### Search over pressure for a set minimum direct gap of BaO (NiAs type)

Question: at which pressure does the minimum direct gap of BaO (NiAs type) reach 4.181 eV, within 0.010 eV? Calculations with DD-PBE0 in VASP are used to find out. Before these calculations, all structures had been relaxed using HSE06. Calculations are limited to 0, 4, 8, 12 and 16 GPa.

Run 1, at 0 GPa, yields 4.317 eV.

First run used the outermost setting, and the value was too high. That leaves settings on one side only. Next: 4 GPa, which gives 4.249 eV.

A straight line through the last two runs reaches the target at about 8.0 GPa. The nearest available setting is 8 GPa, which gives 4.176 eV.

Target reached, and the search ends after three runs.

Each run from the steps above appears here in sequence.

```
pressure (GPa)  minimum direct gap (eV)
0                                 4.317
4                                 4.249
8                                 4.176
```